Target: a longitudinal speed of sound of 4.72 km/s for ThPt3 (P6_3/mmc), within 0.20 km/s. The setting to vary is the share of Pt replaced by Al. All runs use MACE-MPA-0 in MACE. Settings are fixed in advance. They are 0, 66.7, 83.3 and 100 %, and runs are possible at these only.

The opening run uses 83.3 %. It yields 4.25 km/s.

That is too low. The direction is not yet known. A second run goes at 0 %. It gives 3.77 km/s.

The last step widened the gap. Reversing to 100 % gives 5.00 km/s.

83.3 % and 100 % are neighbouring settings. The target of 4.72 km/s lies between their results. Neither result is within the tolerance. The closest is 100 %, at 5.00 km/s. A straight line between the two results reaches the target at about 94 %.